Finding the share of Si replaced by Ge that gives Si (diamond) the wanted lattice parameter a

For Si (diamond), the lattice parameter a should come to 5.59 Å, within 0.01 Å, and the task is to find the share of Si replaced by Ge that does this. Calculations are made with PBEsol in GPAW. Runs are possible only at the following settings: 0, 12.5, 62.5, 87.5 and 100 %.

The first run, at 12.5 %, gives 5.47 Å.

This is below the target. To see how the value responds, I run at 0 % as well and get 5.44 Å.

A linear estimate from the last two points puts the target near 63 %. I run at 62.5 %, the closest setting, and get 5.59 Å.

This meets the target of 5.59 Å within the tolerance, which ends the search.